Crystals of space group P3m1: looking for a given band gap

Out of 9 crystals of space group P3m1, we want one whose band gap comes to 1.356 eV, with a tolerance of 0.050 eV. The band gap is computed with RPBE in GPAW, one candidate after another.

We already know the mean atomic mass of all candidates. Here it is:

| candidate | mean atomic mass (u) |
|---|---|
| Al2InP3 | 43.6 |
| ScInN2 | 46.9 |
| Ga2SbAs | 84.0 |
| AlInAsP | 61.9 |
| Al5InP6 | 36.3 |
| Al2InAs3 | 65.6 |
| Si4GePb | 65.4 |
| TiInAs2 | 78.1 |
| MgSiN2 | 20.1 |

Earlier results for crystals of space group P3m1 show that those with a higher mean atomic mass mostly have a smaller band gap. We use this to guide the choice.

The first candidate is AlInAsP, and its band gap comes out as 1.026 eV. That is too low, so we move to a crystal with a lower mean atomic mass: ScInN2, at 46.9 u. It gives 1.359 eV. This is the crystal we were looking for, so the search stops here.